We screened 11 crystals of space group Pm-3m for an elastic constant C12 of 119.0 GPa, within 5.0 GPa, by calculating one candidate at a time with PBEsol in VASP. Values of the mean nearest-neighbour distance from earlier calculations were available for all candidates and are given below.

```
candidate  mean nearest-neighbour distance (Å)
Y3MgO                                   2.5867
Y3AlC                                   2.6192
Co4N                                    1.9867
As                                      2.6936
ScCo3C                                  2.0362
InFe3C                                  2.0650
Ca3AsN                                  2.5504
AlFe3Si                                 2.2338
Y3CdN                                   2.5812
La3AlP                                  2.9814
Ti4CN3                                  2.1132
```

Previous results on crystals of space group Pm-3m showed the mean nearest-neighbour distance and the elastic constant C12 mostly moving in opposite directions, those with a larger mean nearest-neighbour distance having a lower elastic constant C12. This guided the search. The search started with Y3AlC and obtained 35.3 GPa. Since the value fell short of the target, the next candidate was chosen with a smaller mean nearest-neighbour distance. The calculation for Ti4CN3 (2.1132 Å) yielded 117.3 GPa. This value fell within the tolerance, so the crystal was accepted and the search was concluded.